For MnGa2Se4 (I-42m), we want a mean nearest-neighbour distance of 2.461 Å (within 0.001 Å) and ask which biaxial strain in the (001) plane gives it. Calculations with PBE in GPAW were used to find out. Only the settings -2.4, -1.6, -0.8 and 0 % were possible for the runs.

The run at -0.8 % comes out at 2.472 Å.

Since stretching a crystal usually moves its atoms apart and our value was too high, it made sense to try -2.4 % next. That run gave 2.461 Å.

We stopped here, since this result is within the tolerance. In total the search took two runs.